Our target is a lattice parameter a of 3.950 Å for BaSrTi2O6 (P4mm), within 0.001 Å. We vary the share of O replaced by N and calculate each setting with r2SCAN in VASP 6.6.1. Runs are available at 0, 4.17, 8.33 and 16.67 % and at no other setting, so the answer must be one of these.

A first calculation at 16.67 % gives 3.970 Å. Our first choice is the setting at one end of the range, and the result is too high. Only one side is left to search. We continue with 4.17 %, which gives 3.957 Å. The direction is right and the step too short, so we continue to 0 % and obtain 3.950 Å. We are now within the tolerance, so no further run is needed. The search takes three runs in total.

All runs from the steps above appear below, listed in the order we made them.

```json
[
  {"share replaced (%)": 16.67, "a (Å)": 3.970},
  {"share replaced (%)": 4.17, "a (Å)": 3.957},
  {"share replaced (%)": 0, "a (Å)": 3.950}
]
```